Target for this series: a band gap of 3.818 eV for LaAlO3 (Imma), within 0.009 eV, by adjusting the shear strain between [100] and [010]. Calculations are done with PBEsol in VASP 6.6.1. Calculations could be carried out only at the following settings: 0, +1.12, +2.25 and +3.38 %.

Starting at 0 %, the calculation yielded 3.726 eV. Because the first run was made at the extreme setting and its result was too low, the search can proceed in one direction only. The run at +2.25 % followed and gave 3.883 eV. A straight line through the last two runs reaches the target at about +1.3 %. The nearest available setting, +1.12 %, gave 3.821 eV. The result agrees with the target of 3.818 eV within the tolerance, so no further runs are needed. The search took three runs.

A complete record of the runs, arranged in the order in which they were performed, is given below.

```
strain (%)  band gap (eV)
0                   3.726
2.25                3.883
1.12                3.821
```